The aim is a volume per atom of 12.74 Å³ for NbAlO4 (C2/m), within 0.03 Å³. The biaxial strain in the (100) plane required is searched for with PBE in Quantum ESPRESSO. Calculations are available for 0, +1.5, +3 and +4.5 % only.

At 0 %, the first run yields 12.08 Å³. It is known that stretching a crystal usually gives it more volume. As the current value is too low, +3 % is run next and gives 12.51 Å³.

A straight line through the last two runs reaches the target at about +4.6 %. The nearest available setting, +4.5 %, gives 12.75 Å³. With this, the tolerance is satisfied. In total, three runs were made.